The task is to pick, from 10 crystals of space group P3m1, one with an elastic constant C11 of 138.39 GPa, allowing 6.00 GPa either way. The elastic constant C11 of each candidate is calculated with MACE-MPA-0+D3(BJ) in MACE, one at a time. The table below lists the mean nearest-neighbour distance for each candidate, taken from earlier calculations.

| candidate | mean nearest-neighbour distance (Å) |
|---|---|
| AlSiCN | 1.846 |
| Hf2Se3S | 2.620 |
| WMo3TeS7 | 2.437 |
| La5YO9 | 2.392 |
| In6SbAs5 | 2.663 |
| CaZn2O3 | 2.028 |
| MgZnCdS3 | 2.400 |
| GaIn5N6 | 2.112 |
| Ga5InAs6 | 2.476 |
| Ge2SeS3 | 2.439 |

A useful guide here comes from earlier results for crystals of space group P3m1. In these, a larger mean nearest-neighbour distance is mostly found together with a lower elastic constant C11, and we chose candidates accordingly.

We begin the search with WMo3TeS7 and obtain an elastic constant C11 of 253.29 GPa.

Since we are above the target, we look for a larger mean nearest-neighbour distance. For In6SbAs5 it is 2.663 Å, and the result is 85.70 GPa.

The last two results define a straight line, which meets the target at a mean nearest-neighbour distance of about 2.592 Å. Of the remaining candidates, Hf2Se3S with 2.620 Å is nearest to this, and it gives 122.75 GPa.

The result is below the target. Following the rule of thumb, we turn to a smaller mean nearest-neighbour distance and try Ga5InAs6 (2.476 Å), which gives 110.55 GPa.

Against the rule of thumb, Ga5InAs6 takes us further from the target. The mean nearest-neighbour distance is clearly not the whole story, but the search goes on. We need to bring the value up, so the next crystal should have a smaller mean nearest-neighbour distance. We pick Ge2SeS3 (2.439 Å) and get 140.76 GPa.

This crystal fulfils the target of 138.39 GPa. It is the one we were looking for, found after five runs.